# Selection among crystals that contain silicon by formation energy

The search covers 9 crystals that contain silicon. Target: a formation energy of -2.33 eV/atom, tolerance 0.08 eV/atom. Each candidate is calculated separately with PBEsol in VASP 6.6.1.

Candidate mean nearest-neighbour distances from earlier calculations are tabulated below.

| candidate | structure | mean nearest-neighbour distance (Å) |
|---|---|---|
| TaSi5Ge4C2 | Pm | 2.13 |
| Si4Ge4SnPb3 | P1 | 2.48 |
| ZnSiBi2O6 | R3 | 1.94 |
| Lu2FeRuSi2 | P-4m2 | 2.52 |
| SiSn3O8 | Pmmm | 1.95 |
| YRu2Si2 | I4/mmm | 2.52 |
| Mg2SiS4 | spinel | 2.27 |
| SiSn2Pb | P-4m2 | 2.70 |
| Li4MgZnSiGeO8 | Pm | 1.80 |

Among crystals that contain silicon, mean nearest-neighbour distance and formation energy mostly rise together in earlier results: a larger mean nearest-neighbour distance goes with a higher formation energy. The search uses this.

Candidate 1: ZnSiBi2O6. Result: -1.76 eV/atom. The result is above the target, so the next candidate has a smaller mean nearest-neighbour distance: Li4MgZnSiGeO8, at 1.80 Å. It gives -2.31 eV/atom. This is the crystal sought, and the search ends.